We look for the strain along [010] under uniaxial stress that brings the band gap of ZrSi2N4 (Pm) to 1.772 eV, allowing a deviation of 0.020 eV. Each run uses LDA in SIESTA. The crystal structures were relaxed beforehand with PBE. Only the settings -3.6, -2.4, -1.2 and 0 % are available for the runs, so the answer has to be one of these.

At 0 %, the first calculation gives 2.007 eV. Next comes -1.2 %, which gives 1.899 eV. It is chosen because the first run, made at the extreme setting, gave a value that was too high, so only settings on the opposite side are left to try. From a straight line through the two latest points, the target should be near -2.6 %. At -2.4 %, the nearest possible setting, we get 1.781 eV. This is within the tolerance of the target, so the search ends here.